## The density across crystals that contain scandium and the search for a match

Using r2SCAN in VASP, we went through 12 crystals that contain scandium one candidate at a time, looking for one with a density of 3.9 g/cm³, within 0.1 g/cm³.

The table below gives the mean atomic mass of each candidate, which is known beforehand.

```
candidate,structure,mean atomic mass (u)
Sc2GaB3Sb6,P3m1,77
ScGaO3,R3m,33
Sc3AlO6,R-3,26
ScAg2BiS4,P2/m,75
ScGa3,Cu3Au type,64
ScNbSi2O8,I-4m2,27
YSc2AlN4,R-3m,33
YScB2O6,R-3,25
Na3ScF6,Fm-3m,23
Sc2FeGe2Sn4,I4/mmm,85
ScBiO3,P-3m1,60
Sc3BN4,P3m1,25
```

Earlier results for crystals that contain scandium show that those with a higher mean atomic mass mostly have a higher density, and we use this to guide the choice among them. For YSc2AlN4, the first candidate, we obtain 4.8 g/cm³. To bring the result down, we pick a crystal with a lower mean atomic mass, namely Na3ScF6 (23 u), and obtain 2.7 g/cm³. Drawing a straight line through the last two points, we expect the target at a mean atomic mass of roughly 29 u. ScNbSi2O8, at 27 u, is the nearest of those remaining and gives 4.3 g/cm³. A linear estimate from the two latest results points to a mean atomic mass around 26 u, and Sc3AlO6 (26 u) is the nearest candidate still left. It gives 3.9 g/cm³. This is close enough to 3.9 g/cm³ to satisfy the tolerance, and we take this crystal as the result.